# A search over crystals of space group P-3m1 for a target effective hole mass

The goal is an effective hole mass of 0.6 mₑ, within 0.1 mₑ. The candidates are 12 crystals of space group P-3m1. We compute them one by one using LDA (VWN) in FLEUR. The atoms were not relaxed in these runs. That step had been done before, with PBEsol.

First, the known values. Earlier calculations give each candidate's band gap, as listed here.

| candidate | band gap (eV) |
|---|---|
| Mg3P2 | 1.094 |
| CsKBr2 | 3.988 |
| CaMg2Sb2 | 0.694 |
| La2SO2 | 2.886 |
| Cd2HgF6 | 1.685 |
| In2AuCl3 | 0.936 |
| BaMg2Sb2 | 0.828 |
| KTlBr2 | 2.926 |
| CaMg2Bi2 | 0.481 |
| YGa2InO6 | 1.867 |
| CaZn2P2 | 0.685 |
| MgAl2C2 | 1.714 |

Here is a rule of thumb for crystals of space group P-3m1. When the band gap is larger, the effective hole mass is mostly larger, too. Earlier results support this, and we use it to choose. We calculate CaMg2Sb2 first and get 0.2 mₑ. Below target. We go to In2AuCl3, with its larger band gap of 0.936 eV, and get 0.5 mₑ. So In2AuCl3 is the answer. Its value of 0.5 mₑ lies within the tolerance.